At which pressure does the band gap of Sc3GaO6 (R3) reach 4.305 eV, within 0.007 eV? This question is answered by calculations with PBEsol in the unnamed code. Each run must use one of the following settings: 0, 5, 10 and 20 GPa.

A first calculation is made at 0 GPa. The result is 4.234 eV. An extreme setting was tried first. Its result falls short of the target, which leaves settings on one side only. Next: 10 GPa, with 4.318 eV. Since the results at 0 GPa and 10 GPa enclose the target, 5 GPa is chosen next. The value there is 4.285 eV. The results for the neighbouring settings 5 GPa and 10 GPa enclose the target of 4.305 eV, but both miss the tolerance. Of the two, 10 GPa is closer, at 4.318 eV. A linear fit between them suggests that the target would be met at about 8.0 GPa.